**Finding the biaxial strain in the (001) plane at which MgF2 (rutile) attains a chosen mean nearest-neighbour distance**

Using PBE in VASP, I searched for the biaxial strain in the (001) plane at which the calculated mean nearest-neighbour distance of MgF2 (rutile) equals 1.9795 Å to within 0.0020 Å. Calculations can be carried out only at the following settings: -1.5, 0, +1.5 and +3 %.

My first run used 0 % and gave a value of 2.0097 Å.

Given that stretching a crystal usually moves its atoms apart, and that the value so far was too high, the appropriate next setting was −1.5 %. At this setting I found 1.9805 Å. This lies within the tolerance around the target of 1.9795 Å, so I ended the search after two runs.